Among 13 crystals that contain calcium, the aim is to find one with a formation energy of −0.8180 eV/atom, within 0.1000 eV/atom. The formation energy is calculated with MACE-MPA-0 in MACE, one candidate at a time.

For each candidate, earlier calculations provide the volume per atom. They are summarised below.

| candidate | volume per atom (Å³) |
|---|---|
| Ca2Zn2SO3 (Pmm2) | 14.338 |
| BaCa2Sn3O9 (P4/mmm) | 13.847 |
| Ca2TaInO6 (P4/mmm) | 13.762 |
| CaOsSe3 (I4/mcm) | 22.168 |
| CaTi2O4 (Cmcm) | 11.023 |
| CaGa2Si2O8 (P-3c1) | 13.832 |
| CaZn5CdNi5 (P3m1) | 15.029 |
| CaZn5O6 (P31m) | 13.184 |
| CaMg2 (P6/mmm) | 29.168 |
| CaZnAsI (Pmm2) | 34.863 |
| Ba3CaPd2O6 (C2) | 17.094 |
| CaMg4Hf (P-6m2) | 24.870 |
| Sr2CaS3 (P-3m1) | 26.304 |

In crystals that contain calcium, the formation energy has mostly increased with the volume per atom in earlier results. The search relies on this tendency when choosing candidates.

CaTi2O4 is calculated first. The result is −3.1068 eV/atom. The result is below the target. Moving to a larger volume per atom leads to Sr2CaS3, whose volume per atom is 26.304 Å³. The calculation gives −2.1454 eV/atom. The target lies above this value. The next crystal should have a larger volume per atom, and CaZnAsI, at 34.863 Å³, is chosen. Its result is −0.7898 eV/atom. It meets the target of −0.8180 eV/atom within the tolerance. The search ends after three runs.